**NaNiO2 (C2/m) and the biaxial strain in the (001) plane needed for a target in-plane stress**

To find where the in-plane stress of NaNiO2 (C2/m) comes to -2.102 GPa, within 0.400 GPa, we vary the biaxial strain in the (001) plane and calculate each setting with PBEsol in VASP. Only the settings -1.5, -0.75, +0.75 and +1.5 % are available for calculation.

The search opens at -1.5 % with a result of -4.565 GPa.

The value so far is too low. Since more stretching needs more tensile stress, the next run moves to -0.75 %, which gives -2.236 GPa.

That is within the tolerance, so the search stops here.